Finding the pressure that gives Ni2Pt2Si3Ge (Pm) the wanted volume per atom

We look for the pressure that gives Ni2Pt2Si3Ge (Pm) a volume per atom of 13.31 Å³, within 0.04 Å³. Each run is a PET-MAD-S 1.6 calculation in UPET. Only the settings 0, 2.5, 5, 7.5 and 10 GPa can be used for the runs.

Run 1 is at 10 GPa. We get 13.17 Å³. With 7.5 GPa we get 13.33 Å³. We chose this setting because the last value was too low and pressure lowers the volume per atom. This is close enough to 13.31 Å³. We stop after two runs. An interpolation between the runs puts exactly 13.31 Å³ at about 7.81 GPa.